## A crystal with a target maximum zone-centre phonon frequency without LO shift among crystals that contain thorium

To find which of 8 crystals that contain thorium reaches a maximum zone-centre phonon frequency without LO shift of 1027 cm⁻¹ (within 10 cm⁻¹), I ran r2SCAN in VASP on one candidate after another.

The table below lists the volume per atom of every candidate, as known from earlier calculations.

| candidate | volume per atom (Å³) |
|---|---|
| ThNi2Ge2 (I4/mmm) | 16.745 |
| ThAl (Cmcm) | 26.858 |
| ThLa (CsCl type) | 34.291 |
| ThS (rock salt) | 23.424 |
| ThBi (CsCl type) | 30.570 |
| ThNi2H2 (P6/mmm) | 11.301 |
| ThPtSn (half-Heusler) | 26.180 |
| ThPt3 (Cu3Au type) | 18.778 |

I chose the next candidate using a trend from earlier results: for crystals that contain thorium, a larger volume per atom mostly means a lower maximum zone-centre phonon frequency without LO shift.

1. First I calculated ThPtSn and got 142 cm⁻¹.
2. The value is too low, so ThNi2H2 is tried next for its smaller volume per atom of 11.301 Å³. It gives 1029 cm⁻¹.

This is the one, and the search ends here.